The task is to find the biaxial strain in the (11-20) plane at which Zn3SeS2 (P3m1) has an in-plane stress of 1.451 GPa, within 0.300 GPa, using PBE calculations in VASP 6.6.1. Runs are possible at -2.4, -1.2, +1.2 and +2.4 %, and at no other settings.

The search opens at −2.4 %, with a result of −3.114 GPa. The result so far is too low, and physics points the way: more stretching needs more tensile stress. Moving accordingly to +1.2 % gives 1.476 GPa. This lands close enough to the target of 1.451 GPa, and the search stops there.